Finding the strain along [110] under uniaxial stress that gives LaTeCl (P4/nmm) its target volume per atom

The question for LaTeCl (P4/nmm) is at which strain along [110] under uniaxial stress its volume per atom reaches 28.47 Å³, within 0.03 Å³. We answer it with SCAN calculations in VASP 6.6.1. The choice is restricted to the settings we can actually run, which are -3.6, -2.4, -1.2 and 0 %.

Starting point: 0 %, which gives 28.68 Å³. So far the result is too high. We know that stretching a crystal usually gives it more volume, so that points to −1.2 % as the next setting. It gives 28.49 Å³. Good enough: it is inside the tolerance band around 28.47 Å³, so no further runs are needed.